**A search through crystals that contain molybdenum for a wanted formation energy**

Which of 10 crystals that contain molybdenum has a formation energy of −0.4473 eV/atom, within 0.1000 eV/atom? To answer this, the formation energy was calculated one candidate at a time using PBE in ABINIT.

The mean atomic mass of every candidate is already known and is listed in the table below.

```
candidate  structure  mean atomic mass (u)
WMo5N6          C2/m                  62.3
ZrMo2N3        P-3m1                  54.2
CuMo          P4/nmm                  79.7
WMo        CsCl type                 139.9
Na4WMoO8       F-43m                  35.7
AgMo            Cmmm                 101.9
TaVMo2C4         R3m                  59.0
HfCdMoO6        P312                  53.6
Li2TiMoO6         R3                  25.4
MoP          WC type                  63.5
```

The choice of candidates was guided by earlier results for crystals that contain molybdenum, which show that those with a higher mean atomic mass mostly have a higher formation energy as well.

The search begins with AgMo, for which the calculation gives 0.5094 eV/atom. This is too high, so the next candidate should have a lower mean atomic mass: CuMo, with a mean atomic mass of 79.7 u, which gives 0.2338 eV/atom. The result is too high, which points to a lower mean atomic mass. The next candidate is therefore WMo5N6, with a mean atomic mass of 62.3 u, and it gives −0.3829 eV/atom. Since this result lies within the tolerance, this crystal is the one being looked for, and the search was complete after three runs.